### The Young's modulus of elemental crystals and a search for a chosen value

I tried to identify which of 10 elemental crystals has a Young's modulus matching 51.2 GPa within 2.0 GPa. For this I ran PET-OMat-S calculations in UPET, one candidate at a time. From earlier calculations, I already knew the mean nearest-neighbour distance of each candidate. These values are listed here:

| candidate | structure | mean nearest-neighbour distance (Å) |
|---|---|---|
| Al | P6_3/mmc | 2.840 |
| Y | fcc | 3.576 |
| Ge | fcc | 3.012 |
| Gd | hcp | 3.558 |
| W | bcc | 2.759 |
| Ge | Ia-3 | 2.485 |
| Ge | Cmcm | 2.483 |
| Sn | I4/mmm | 3.332 |
| Mg | C2/m | 3.170 |
| Zr | fcc | 3.201 |

I chose the next candidate based on earlier results for elemental crystals, where a larger mean nearest-neighbour distance usually comes with a lower Young's modulus.

My first calculation was for W, with a result of 366.2 GPa. Since the result was above the target, I moved to a larger mean nearest-neighbour distance and tried Gd (3.558 Å), which gave 52.1 GPa. I took this crystal as the answer, having made two runs.